The task is to find, among 14 crystals that contain lead, one with a mean nearest-neighbour distance of 2.028 Å to within 0.040 Å. I run r2SCAN+rVV10 in the unnamed code for one candidate after another. I start from the known mean atomic mass of the candidates, listed here.

<table>
<tr><th>candidate</th><th>mean atomic mass (u)</th></tr>
<tr><td>TaInPb2O6 (P4/mmm)</td><td>80.62</td></tr>
<tr><td>ZrTiPb2O6 (Pmm2)</td><td>64.95</td></tr>
<tr><td>HgPbS2 (I4/mcm)</td><td>117.98</td></tr>
<tr><td>GePb4C3 (R3m)</td><td>117.18</td></tr>
<tr><td>SnPb2SeS2 (I4mm)</td><td>112.70</td></tr>
<tr><td>Cs2MgPbBr6 (Pmm2)</td><td>97.67</td></tr>
<tr><td>Sn2PbSe2S (P3m1)</td><td>105.77</td></tr>
<tr><td>Pb2Bi2Te5 (P-3m1)</td><td>163.37</td></tr>
<tr><td>ZnPbS2 (P3m1)</td><td>84.17</td></tr>
<tr><td>HfNbPb2O6 (P4/mmm)</td><td>78.18</td></tr>
<tr><td>AgPbBrO (P4/nmm)</td><td>102.74</td></tr>
<tr><td>WPbSe4 (I4_1/a)</td><td>117.82</td></tr>
<tr><td>KPb2BiO6 (I-42m)</td><td>75.85</td></tr>
<tr><td>Zr2TiPb3O9 (Amm2)</td><td>66.39</td></tr>
</table>

For crystals that contain lead, earlier results link a higher mean atomic mass to a larger mean nearest-neighbour distance in most cases. I pick candidates with this in mind. The search begins with HgPbS2. Its mean nearest-neighbour distance is 2.738 Å. That is too high, so I take a crystal with a lower mean atomic mass next: ZrTiPb2O6, whose mean atomic mass is 64.95 u. It gives 2.033 Å. This crystal meets the target, and I end the search.